# Matching a set volume per atom for HfTiPb2O6 (R3m) by varying the biaxial strain in the (11-20) plane

The volume per atom of HfTiPb2O6 (R3m) is calculated at several values of biaxial strain in the (11-20) plane with PBEsol in VASP 6.6.1, until it reaches 13.182 Å³ to within 0.010 Å³. The settings open to calculation are limited to 0, +0.5, +1 and +1.5 %.

The initial calculation, at 0 %, returns 13.105 Å³. At this stage the result is too low. It is known that stretching a crystal usually gives it more volume, so the search moved to +0.5 %, which gave 13.185 Å³. That is close enough to the target of 13.182 Å³, and the search stops after two runs.